The aim is to find the number of layers at which the electron affinity of HfS2 (CdI2 type) reaches 5.04 eV, within 0.01 eV. Calculations with r2SCAN+D3(BJ) in VASP are used to answer this. Calculations are available only at the settings 1, 2, 3 and 4 layers.

A first calculation at 3 layers gives a value of 5.12 eV. This is too high. A single run does not show which way the setting should move, so a second run is made at 2 layers. It gives 5.09 eV. Since the previous step was in the right direction but too short, the search goes further, to 1 layer, where the result is 5.04 eV. This meets the target of 5.04 eV within the tolerance, and the search concludes after three runs.